Finding the pressure at which SiO2 (rutile) reaches a given minimum optical phonon frequency

SiO2 (rutile): which pressure gives a minimum optical phonon frequency of 216.66 cm⁻¹, to within 0.50 cm⁻¹? Calculations with PBEsol in Quantum ESPRESSO should answer this. Only 0, 2, 4 and 8 GPa can be run, and nothing else is available.

At 4 GPa the result is 211.67 cm⁻¹. Result below target, direction not yet known. A further run at 8 GPa gives 206.73 cm⁻¹. A straight line through the last two runs reaches the target at about 0.0 GPa. Nearest available setting is 0 GPa, which gives 216.42 cm⁻¹. This is close enough to 216.66 cm⁻¹, so the search ends here, after three runs.

Summary of the runs above, earliest first.

```
pressure (GPa)  min. optical phonon at Γ (cm⁻¹)
4                                        211.67
8                                        206.73
0                                        216.42
```